Finding the biaxial strain in the (0001) plane at which ZrTiN2 (P3m1) reaches a target mean nearest-neighbour distance

In this protocol the biaxial strain in the (0001) plane is varied until the mean nearest-neighbour distance of ZrTiN2 (P3m1), calculated with PET-OMAD-S in UPET 0.3.1, matches 2.1724 Å within 0.0008 Å. Only the settings -0.5, 0, +0.5 and +1 % are admissible in the runs, which means that the search proceeds over these values alone.

We begin at 0 %, where the calculation yields 2.1743 Å.

As the current result is too high and stretching a crystal usually moves its atoms apart, the search continues on the side this indicates, with −0.5 %. That run gives 2.1703 Å. No available setting meets the tolerance. The target of 2.1724 Å lies between the results for the neighbouring settings −0.5 % and 0 %, but neither comes close enough. The closer of the two is 0 %, with 2.1743 Å, and a straight line between the two results reaches the target at about −0.24 %.